We want the biaxial strain in the (0001) plane at which WMoSeS3 (P3m1) has a minimum direct gap of 1.50 eV, give or take 0.02 eV. The runs below use HSE06@PBE in GPAW. The crystal structures were relaxed beforehand with PBE+D3(BJ), not with the method used for these values. You can't pick an arbitrary value here. Runs are possible only at -1.6, -0.8, 0 and +0.8 %.

Starting at 0 %, the run gives 1.39 eV.

This falls short of the target. To find out which way to move, the next run is at −0.8 %, and it comes out at 1.51 eV.

That is within the tolerance, so the search stops here.